### Tuning the longitudinal speed of sound of GaSb (zinc blende) through the share of Sb replaced by P

The task is to find the share of Sb replaced by P at which GaSb (zinc blende) has a longitudinal speed of sound of 5.4 km/s. A deviation of 0.1 km/s is allowed. Each run uses PBEsol in VASP. Settings in between cannot be run. The allowed settings are 0, 25, 50, 75 and 100 %.

A first run at 50 % gives 4.8 km/s. We are below the target. With one run, the trend is unknown. The next run is at 25 % and gives 4.4 km/s. The result moved away from the target. We therefore try 100 %, in the other direction. The result is 6.1 km/s. A straight line through the last two runs reaches the target at about 69 %. The nearest available setting is 75 %. It gives 5.4 km/s. The result agrees with 5.4 km/s within the tolerance. The search ends after four runs.